The volume per atom of CuS (P4_2/mmc) as a function of pressure

The aim was to find the pressure at which the volume per atom of CuS (P4_2/mmc) came to 14.63 Å³, within 0.10 Å³. The runs used PET-MAD-S 1.6 in UPET 0.3.1. Only a fixed set of settings was available for the simulations: 0, 5, 10 and 20 GPa.

A first calculation at 0 GPa yielded 17.66 Å³.
With the current value too high, the search drew on a basic fact: pressure lowers the volume per atom. Following it, the next run was made at 5 GPa and gave 16.67 Å³.
A straight line through the last two runs reached the target at about 15.3 GPa. The nearest available setting was 20 GPa, which gave 14.69 Å³.
That was close enough to 14.63 Å³, and the search ended after three runs.

The following table gathers the runs described so far, from first to last.

\begin{tabular}{lr}
\hline
pressure (GPa) & volume per atom (Å³) \\
\hline
0 & 17.66 \\
5 & 16.67 \\
20 & 14.69 \\
\hline
\end{tabular}